# Screening crystals that contain hafnium by effective electron mass

The search looks among 15 crystals that contain hafnium for one with an effective electron mass of 0.405 mₑ ± 0.030 mₑ. Candidates are calculated one by one with PBEsol in VASP.

The candidates and their minimum direct gaps, as obtained in earlier calculations, are as follows.

```
candidate    structure  minimum direct gap (eV)
Hf2SiGeO8         P3m1                     3.77
HfCu2HgSeS3         Cm                     0.69
HfSi5N8             Pm                     3.00
Hf2GeN4            R3m                     0.69
CaHf2PbO6         Amm2                     3.29
Sr2ZrHfO6           Cm                     3.87
Sr3ZrHf2O9      P4/mmm                     3.73
NaHf2BiO6        I-42m                     2.40
HfZnCu2Se4         I-4                     1.36
MgHf2O5           Cmcm                     4.84
HfGe2SnO6         P4/m                     1.84
HfTiGe2O6       P4/mmm                     1.64
HfSnN2            Ima2                     1.59
Hf3Si3N8          P31c                     2.51
ZrHf3S8          I-42m                     1.11
```

Earlier results for crystals that contain hafnium show that those with a larger minimum direct gap mostly have a larger effective electron mass. This guides the choice of candidates.

1. First, Hf2GeN4 is calculated. Its effective electron mass is 0.168 mₑ.
2. To bring the value up, HfSnN2 is chosen for its larger minimum direct gap of 1.59 eV. It yields 0.417 mₑ.

This value matches the target of 0.405 mₑ within the tolerance, so the search ends with this crystal.